For In8CuAg3 (C222), the biaxial strain in the (001) plane is sought at which the volume per atom equals 21.695 Å³ within 0.060 Å³. The search uses PBE as implemented in CP2K. Runs may be carried out at -4.5, -3, -1.5 and 0 %, and at no other settings.

At 0 %, the starting point, the result is 22.856 Å³.

The value so far is too high. Since stretching a crystal usually gives it more volume, the next setting lies on the side this indicates, and -1.5 % gives 22.343 Å³.

The last two points, joined by a straight line, meet the target at around -3.4 %. Taking the nearest available setting, -3 %, the result is 21.873 Å³.

The step helped but fell short, and so -4.5 %, beyond it, is tried next. It gives 21.569 Å³.

No setting meets the tolerance. The target of 21.695 Å³ lies between the results for the neighbouring settings -4.5 % and -3 %, but neither is close enough. The nearer is -4.5 %, at 21.569 Å³. A straight line between the two results reaches the target at about -3.9 %.